Transverse speed of sound as a selection criterion within crystals that contain bromine

The question here is which of 13 crystals that contain bromine has a transverse speed of sound of 2.783 km/s, within 0.050 km/s. The transverse speed of sound was calculated with PBE in VASP 6.6.1, for one candidate at a time.

For each candidate, the volume per atom is already known from earlier calculations, as listed below.

```
candidate    structure  volume per atom (Å³)
Cs3IBr2          P-6m2                 53.62
Sr4H4BrCl3        I4mm                 20.57
CaCdAsBr          Pmm2                 36.53
AgBr         rock salt                 24.88
CsK3I2Br2       I4/mmm                 46.69
CuAgBr2           P3m1                 26.98
Cs2Ca2Br5Cl     I4/mmm                 37.44
RbKIBr          P4/mmm                 45.27
Sr4H4Br3Cl        I4mm                 21.77
Li4BrCl3          R-3m                 17.99
Mg4PBr5          P-62m                 29.11
CsK3Br4          Im-3m                 35.84
Na4Br3F          Pm-3m                 24.72
```

In earlier results for crystals that contain bromine, the volume per atom and the transverse speed of sound mostly move in opposite directions, so that a larger volume per atom goes with a lower transverse speed of sound. We use this to pick candidates. The first candidate is CuAgBr2, whose transverse speed of sound comes out as 1.153 km/s. Too low a value calls for a smaller volume per atom. The next candidate is Sr4H4BrCl3, at 20.57 Å³, and it gives 2.384 km/s. The linear estimate based on the last two results is a volume per atom of about 18.49 Å³. We therefore calculated Li4BrCl3, whose volume per atom of 17.99 Å³ is the closest among those left, and obtained 2.766 km/s. This crystal therefore meets the requirement, and no further candidates need to be calculated.